We search among 12 crystals of space group Cm that contain tin for one with an estimated Vickers hardness of 6.39 GPa. A difference of 0.10 GPa is allowed. Each candidate is calculated in turn with PET-OMat-S in UPET.

For each candidate, earlier calculations provide the mean nearest-neighbour distance. The following table collects them.

| candidate | mean nearest-neighbour distance (Å) |
|---|---|
| Si8Ge2SnC | 2.25 |
| Si6Ge3Sn2C | 2.30 |
| Si9Ge2Sn | 2.39 |
| Si8GeSn3 | 2.44 |
| Si3Ge2Sn | 2.43 |
| Si3GeSn4 | 2.53 |
| Si8Ge3Sn | 2.40 |
| Si7Ge3SnC | 2.26 |
| Si3Ge3Sn2 | 2.49 |
| Ge4SnC | 2.29 |
| SiGe3Sn2 | 2.53 |
| SiGe8SnC2 | 2.22 |

We choose the next candidate with a rule from earlier results. For crystals of space group Cm that contain tin, the estimated Vickers hardness is mostly lower when the mean nearest-neighbour distance is larger.

The first candidate is Si3GeSn4. Its estimated Vickers hardness comes out as 4.89 GPa.

The value is below the target. Next comes Si9Ge2Sn, whose mean nearest-neighbour distance is smaller at 2.39 Å. The result is 7.75 GPa.

Linear estimate puts the mean nearest-neighbour distance at about 2.46 Å, so Si8GeSn3 (2.44 Å) is next. It gives 4.22 GPa.

The straight line through the last two results reaches the target at a mean nearest-neighbour distance of about 2.41 Å, and Si8Ge3Sn (2.40 Å) is closest among those left. It gives 7.47 GPa.

A linear estimate through the two most recent results gives a mean nearest-neighbour distance of about 2.41 Å. Of the candidates still available, Si3Ge2Sn lies nearest at 2.43 Å, and its result is 6.46 GPa.

It is within the tolerance, so the search ends with this crystal.